### Searching crystals that contain molybdenum for a given maximum zone-centre phonon frequency without LO shift

The question is which of 12 crystals that contain molybdenum has a maximum zone-centre phonon frequency without LO shift of 408 cm⁻¹, within 20 cm⁻¹. I calculated the maximum zone-centre phonon frequency without LO shift one candidate at a time with PBE+D3(BJ) in the unnamed code. Here is the bulk modulus for each candidate, taken from earlier calculations:

| candidate | structure | bulk modulus (GPa) |
|---|---|---|
| NbMoSe4 | Pmmn | 55.64 |
| MoSnTe2Se2 | P-6m2 | 45.32 |
| WMoSe4 | P-6m2 | 56.47 |
| Mo4Te3Se5 | Pm | 51.14 |
| NbMoSe4 | Pmma | 55.65 |
| WMoSe2S2 | Pm | 60.73 |
| WMoO4 | P-3m1 | 106.13 |
| ReMoS4 | Pm | 56.30 |
| WMoO4 | P-6m2 | 105.82 |
| V2Mo2O11 | R-3m | 57.17 |
| WMoTe4 | Cm | 47.84 |
| Mo2TeSe3 | P-3m1 | 53.63 |

I chose the next candidate using a trend from earlier results: for crystals that contain molybdenum, a higher bulk modulus mostly means a higher maximum zone-centre phonon frequency without LO shift.

1. I started with Mo4Te3Se5, which gives 331 cm⁻¹.
2. That is too low. The next candidate has a higher bulk modulus. It is V2Mo2O11, at 57.17 GPa, and it gives 992 cm⁻¹.
3. A linear estimate from the last two results gives a bulk modulus of roughly 51.84 GPa, so I went with Mo2TeSe3 (53.63 GPa), the closest left, and got 344 cm⁻¹.
4. The value is too low, so ReMoS4 is tried next for its higher bulk modulus of 56.30 GPa. It gives 402 cm⁻¹.

That matches 408 cm⁻¹, so this is the crystal I was after, found in four runs.